I am searching 9 crystals that contain chlorine for a band gap of 4.66 eV, within 0.20 eV, calculating one candidate at a time with HSE06 in PySCF 2.15.1. I used structures relaxed beforehand with LDA. For each candidate I already have the mean atomic mass:

```
candidate	mean atomic mass (u)
K4I2BrCl (Cm)	65.69
PbClF (half-Heusler)	87.22
CuSbCl4 (P2/m)	54.52
RbCaCl3 (cubic perovskite)	46.38
CsCaCl3 (cubic perovskite)	55.87
K2ICl (C2/m)	60.14
SrClF (half-Heusler)	47.36
CaTlCl3 (cubic perovskite)	70.16
CsPbBr2Cl (P4/mmm)	107.07
```

Earlier results for crystals that contain chlorine show that those with a higher mean atomic mass mostly have a smaller band gap. I use this to choose the next candidate. First run: K2ICl, with a band gap of 5.14 eV. Too high. I moved to CaTlCl3, whose mean atomic mass is higher (70.16 u), and got 5.05 eV. The result is above the target, so I picked PbClF, with a higher mean atomic mass of 87.22 u. Result: 4.74 eV. PbClF comes out at 4.74 eV, which meets the target of 4.66 eV.